## Finding a target surface energy among films with (10-10) faces

Among 11 films with (10-10) faces, we looked for one with a surface energy of 2.26 J/m², within 0.09 J/m². The surface energy was calculated with PBE in VASP, candidate by candidate. Each candidate had a mean nearest-neighbour distance from previous calculations. These values are listed below.

| candidate | crystal structure | film | mean nearest-neighbour distance (Å) |
|---|---|---|---|
| MgAl(10-10) | R-3m | 8.8 Å | 2.87 |
| Hf2S(10-10) | P6_3/mmc | 11.7 Å | 2.59 |
| Na2LiSn(10-10) | P6_3/mmc | 8.7 Å | 2.95 |
| WC(10-10) | NiAs type | 7.6 Å | 2.15 |
| Ta2VC3(10-10) | P-3m1 | 10.8 Å | 2.07 |
| NiPd(10-10) | P-3m1 | 4.7 Å | 2.48 |
| AuSn(10-10) | NiAs type | 15.3 Å | 2.84 |
| CuAuSb2(10-10) | P-3m1 | 15.1 Å | 2.69 |
| MgZnO2(10-10) | R-3m | 4.4 Å | 1.91 |
| RhRu2(10-10) | CdI2 type | 11.7 Å | 2.61 |
| FeNi(10-10) | R-3m | 5.1 Å | 2.45 |

We relied on a trend seen in films with (10-10) faces. Where the mean nearest-neighbour distance was larger, the surface energy was mostly lower. The next candidate was picked on that basis.

NiPd(10-10) was calculated first. The surface energy was 1.42 J/m².

This was too low. We picked Ta2VC3(10-10), with a smaller mean nearest-neighbour distance of 2.07 Å. The result was 3.19 J/m².

Above the target. A crystal with a larger mean nearest-neighbour distance was needed. We took FeNi(10-10) (2.45 Å), which gave 2.21 J/m².

This was the crystal we were looking for. The search stopped.